## A crystal with a set mean nearest-neighbour distance among crystals that contain gallium

Among 12 crystals that contain gallium, one with a mean nearest-neighbour distance of 2.65 Å, within 0.02 Å, is sought. Each candidate gets a separate PBE calculation in GPAW 26.7.0. The mean atomic mass is already known for every candidate:

\begin{tabular}{lr}
\hline
candidate & mean atomic mass (u) \\
\hline
GaInBiAs (Pmm2) & 117.1 \\
Al4Ga8C3 (C2) & 46.8 \\
Al2GaAs3 (Cmcm) & 58.1 \\
GaIn2P3 (P3m1) & 65.4 \\
AlGa2P3 (Imm2) & 43.2 \\
AlGa2As2P (I-4m2) & 57.9 \\
YGaP2 (P3m1) & 55.1 \\
Li2GaInI6 (Fm-3m) & 96.0 \\
Lu3Ga5Ni (P-62m) & 103.6 \\
ZrGa2 (Fddd) & 76.9 \\
ZrGa6W (C2/m) & 86.7 \\
Y2AlGaO6 (R-3) & 37.1 \\
\hline
\end{tabular}

The choice draws on earlier results for crystals that contain gallium: there, a higher mean atomic mass usually comes with a larger mean nearest-neighbour distance.

Candidate one is Lu3Ga5Ni, at 2.68 Å. Too high, so the search moves to a lower mean atomic mass and takes Li2GaInI6 (96.0 u), which yields 3.22 Å. Contrary to the rule, the result for Li2GaInI6 is further from the target. Other factors besides the mean atomic mass play a part, and the search proceeds. A lower mean atomic mass should lower the result, so Al4Ga8C3 (46.8 u) follows and gives 2.09 Å. Linear estimate: a mean atomic mass of about 71.2 u. Nearest remaining candidate: ZrGa2, at 76.9 u, giving 2.66 Å. This crystal fits the target, and no further candidates are needed.